**Finding the pressure that gives ZrN (rock salt) a chosen shear modulus**

For ZrN (rock salt), we look for the pressure that gives a shear modulus of 139 GPa within 1 GPa. The shear modulus is calculated with PET-OMAD-S, using UPET. The available settings are 0, 2.5, 5 and 10 GPa. Values between them cannot be run.

We start at 0 GPa. The result is 134 GPa. The result of the first run, made at the edge of the range of settings, was below the target. This leaves settings on one side only. Of these, 5 GPa is run next, with the result 143 GPa. A straight line through the last two runs reaches the target at about 2.8 GPa. The nearest available setting is 2.5 GPa, and it gives 139 GPa. No further runs are needed, because this value is within the tolerance. In total, the search took three runs.